Setting the mean nearest-neighbour distance of Al3InN4 (Cm) by variation of strain along [010] under uniaxial stress

Target for this series: a mean nearest-neighbour distance of 1.911 Å for Al3InN4 (Cm), within 0.001 Å, by adjusting the strain along [010] under uniaxial stress. Calculations are done with r2SCAN in VASP 6.6.1. No settings other than -3, -1.5, 0, +1.5 and +3 % could be computed in this series.

The first run, at 0 %, gave 1.917 Å. Since the value so far is too high and stretching a crystal usually moves its atoms apart, the search continued with -3 %. This run gave 1.906 Å.

A straight line through the last two runs reaches the target at about -1.6 %. The nearest available setting, -1.5 %, gave 1.911 Å. The result agrees with the target of 1.911 Å within the tolerance, so no further runs are needed. The search took three runs.